The aim was to identify the share of Ga replaced by Al at which Ga2O3 (C2/m) has a density of 4.465 g/cm³, within 0.100 g/cm³. To this end, LDA calculations were carried out with GPAW 26.7.0. Runs can be performed only at the settings 0, 25, 50, 75 and 100 %, and no intermediate values are accessible.

At 0 %, a value of 5.873 g/cm³ was obtained. The first run sat at the edge of the available settings and exceeded the target. The search therefore moved inward to 50 %, where the result was 4.814 g/cm³. Linear estimation from the last two runs gives approximately 66 %. The calculation was therefore performed at 75 %, the nearest setting available, and gave 4.255 g/cm³. The search ends without a suitable setting. The target of 4.465 g/cm³ lies between the results for the neighbouring settings 50 % and 75 %, but neither of them is within the tolerance. The closest result, 4.255 g/cm³, is obtained with 75 %. Linear interpolation between the two results places the target at approximately 66 %.